A crystal with the target minimum direct gap among crystals of space group R3m

Among 10 crystals of space group R3m, I searched for one whose minimum direct gap equals 0.433 eV to within 0.100 eV, using PBE calculations in CP2K 2026.2, one candidate at a time. The table below gives the volume per atom of every candidate, taken from earlier calculations.

| candidate | volume per atom (Å³) |
|---|---|
| B2SbAs | 16.3 |
| LuScO3 | 13.4 |
| Si3SnO8 | 19.9 |
| ScAlMgO4 | 11.1 |
| SiSn | 28.2 |
| LaLuCO | 16.7 |
| CdSnSeS | 24.5 |
| NaBiSeS | 26.1 |
| CsLiTa2O6 | 13.7 |
| ScGaO3 | 12.0 |

For crystals of space group R3m, earlier calculations show that the minimum direct gap mostly falls as the volume per atom rises: a larger volume per atom usually comes with a smaller minimum direct gap. This guided my choice. The minimum direct gap of NaBiSeS, the first candidate, is 1.462 eV. Because this is too high, I picked SiSn next, with a larger volume per atom (28.2 Å³). The calculation yields 0.393 eV. With this result, the crystal meets the target value 0.433 eV, and no further candidates were needed.